Using VASP with HSE06+D3, we look for the pressure at which the density of P (R-3m) comes to 2.3 g/cm³, to within 0.1 g/cm³. At settings other than 0, 2, 4 and 6 GPa, no runs can be done.

A first calculation at 0 GPa returns 1.8 g/cm³. It is known that pressure raises the density. With the current value too low, that points to 4 GPa, and the run there gives 2.5 g/cm³.

From the last two results, a straight line suggests roughly 2.9 GPa. The nearest choice is 2 GPa, which gives 2.3 g/cm³. The target of 2.3 g/cm³ is met within the tolerance, and the search is complete after three runs.